The aim is to find the thickness of a hydrogen-capped film with (11-20) faces at which SiGe (wurtzite) attains a band gap of 2.445 eV (tolerance 0.050 eV). Calculations with r2SCAN in GPAW 26.7.0 are used to answer this. Results can be obtained at 5.9, 7.9, 9.9 and 11.9 Å. Intermediate or additional settings are not available.

The run at 7.9 Å returns 1.961 eV. This is too low. As a single run does not show which direction to take, a second run is made at 11.9 Å. It gives 1.439 eV. The value moved further from the target, so the other side is tried: at 5.9 Å, the value is 2.465 eV. The target of 2.445 eV is met at 5.9 Å, with 2.465 eV. The search took three runs.